We want the biaxial strain in the (001) plane at which MgAl3 (Cmmm) has an in-plane stress of -2.5 GPa, give or take 0.4 GPa. To find it we run r2SCAN calculations with VASP. We're limited here, because the only settings available for a run are -3, -1.5, +1.5 and +3 %.

We start at -3 %, which gives -4.9 GPa.
The value so far is too low, and since more stretching needs more tensile stress, the next setting to try is -1.5 %, which gives -2.4 GPa.
That is within the tolerance of the target, so the search stops here.